**Finding the thickness of a film with (101) faces that gives PdPb2 (I4/mcm) a target mean nearest-neighbour distance**

We want the thickness of a film with (101) faces at which PdPb2 (I4/mcm) has a mean nearest-neighbour distance of 2.781 Å, give or take 0.003 Å. The runs below use PBEsol in Quantum ESPRESSO 7.5. The settings available are 4.4, 6.7, 8.9 and 11.1 Å. No other values can be run.

At 11.1 Å the result is 2.838 Å. Too high on the first try, and that try was already at one end of the range. So the remaining candidates all lie on one side, and the next run uses 6.7 Å, giving 2.792 Å. That step went the right way but not far enough, so the next run is further on, at 4.4 Å. It gives 2.783 Å. That meets the target within the tolerance, and the search ends here.

All of the runs discussed so far, in the sequence they were performed:

| thickness (Å) | mean nearest-neighbour distance (Å) |
|---|---|
| 11.1 | 2.838 |
| 6.7 | 2.792 |
| 4.4 | 2.783 |